To find out at which biaxial strain in the (100) plane the in-plane stress of In2SiGeO7 (Cm) equals -1.510 GPa to within 0.300 GPa, a series of PBEsol calculations was run in VASP 6.6.1. Only the settings -1.6, -0.8, +0.8 and +1.6 % were available for the runs.

At +0.8 %, the first calculation gives 1.434 GPa. Physics gives a clear hint here: more stretching needs more tensile stress. With the value too high, the next setting to try was -1.6 %, and it produced -3.048 GPa. The last two runs give a straight line that meets the target at roughly -0.78 %, and the run at the closest available setting, -0.8 %, gives -1.504 GPa. This is close enough to the target of -1.510 GPa, so the search ended after three runs.